Among 14 films with (010) faces, we search for one with an ionisation energy of 6.8 eV, within 0.1 eV. Candidates are calculated one at a time with PBE in GPAW. The table lists the band gap of the candidates, taken from earlier calculations.

| candidate | crystal structure | film | band gap (eV) |
|---|---|---|---|
| CsRbLu2Se4(010) | C2/m | 6.3 Å | 1.461 |
| Al3Ga3Bi2SbAs3(010) | Cm | 19.2 Å | 0.304 |
| NbBiO4(010) | P2/c | 11.5 Å | 2.371 |
| Cs2Rb2Se3S3(010) | Cm | 11.9 Å | 1.086 |
| Cs3ClO(010) | Pnma | 6.7 Å | 0.921 |
| La2ScInO6(010) | P2_1/c | 8.6 Å | 2.592 |
| Mg3CdO4(010) | Cm | 8.4 Å | 1.995 |
| Mg4Te3Se(010) | Cm | 6.8 Å | 2.572 |
| GeO2(010) | Pbcn | 13.5 Å | 1.282 |
| ZrTiO4(010) | P2_12_12 | 10.3 Å | 2.929 |
| TaTlS3(010) | Pnma | 7.1 Å | 2.052 |
| P2Te3(010) | Pnma | 5.8 Å | 0.316 |
| Sc2TiSiO7(010) | Cm | 4.4 Å | 3.139 |
| In5As2P3(010) | Cm | 8.6 Å | 1.031 |

For films with (010) faces, earlier results show band gaps and ionisation energies rising together in most cases, and the choice of candidates follows this.

First, Mg3CdO4(010) is calculated: 5.6 eV.

Since the value falls short of the target, ZrTiO4(010) follows, with a larger band gap (2.929 eV) and a result of 6.7 eV.

With the target of 6.8 eV met within tolerance, this crystal ends the search. In total, two runs were made.